### Which of the crystals of space group Immm that contain oxygen has the wanted volume per atom?

Among 15 crystals of space group Immm that contain oxygen, one with a volume per atom of 13.5 Å³, within 0.2 Å³, is wanted. The calculations are done with PBE+U in VASP, candidate by candidate. Here are the candidates with their mean atomic mass, which is known in advance.

```
candidate,mean atomic mass (u)
Fe2CoO3,36.4
Ba2Co3O5,53.1
Sr3Mn2O5,45.3
Sr3Co2O5,46.1
Zn2Ni11O13,37.9
BaSrV2O7,39.9
Ca3Fe2O5,31.2
Sr3Fe2O5,45.5
Ba2Fe2CuO5,53.0
MnZn2O3,38.9
NdMn5Cu2O12,36.9
SrCa2Fe2O5,35.9
Ba3Fe2O5,60.4
Ca2Ni3O5,33.6
Sr2Fe2CuO5,43.0
```

Earlier results for crystals of space group Immm that contain oxygen show that those with a higher mean atomic mass mostly have a larger volume per atom. We use this to guide the choice of the next candidate.

1. The first candidate is NdMn5Cu2O12, with a volume per atom of 10.5 Å³.
2. That is too low. Moving to a higher mean atomic mass, we take Sr3Co2O5, whose mean atomic mass is 46.1 u. Its result is 14.6 Å³.
3. Drawing a straight line through the previous two points, the target should be near a mean atomic mass of 43.6 u. The nearest remaining candidate is Sr2Fe2CuO5, at 43.0 u, which gives 13.3 Å³.

With a result this close to 13.5 Å³, this crystal is the answer, found after three runs.